The exercise asked which of 9 sheets that contain indium had an ionisation energy of 4.9 eV, within 0.1 eV. The ionisation energy was calculated with PBE+D3(BJ) in GPAW, one candidate at a time.

Earlier calculations had given the mean nearest-neighbour distance for every candidate. These values are collected in the following table.

```
candidate           form  mean nearest-neighbour distance (Å)
In2SeS          3 layers                                 2.59
In6Te2Se3S      2 layers                                 2.66
InCuP2Se6       2 layers                                 2.28
Ga3InSe2S2  single layer                                 2.42
GaInTe2     single layer                                 2.69
Ga5InSe6    single layer                                 2.49
GaInSe2         4 layers                                 2.57
InTe            3 layers                                 2.82
GaIn3Se4        2 layers                                 2.59
```

Earlier data on sheets that contain indium showed a larger mean nearest-neighbour distance mostly paired with a lower ionisation energy. The next candidate was chosen with this in mind.

The search started with GaInTe2. Its ionisation energy was 5.4 eV.

The last value exceeded the target, so InTe, with its larger mean nearest-neighbour distance of 2.82 Å, was calculated next, giving 4.9 eV.

The search was finished after two runs: the value for InTe came to 4.9 eV.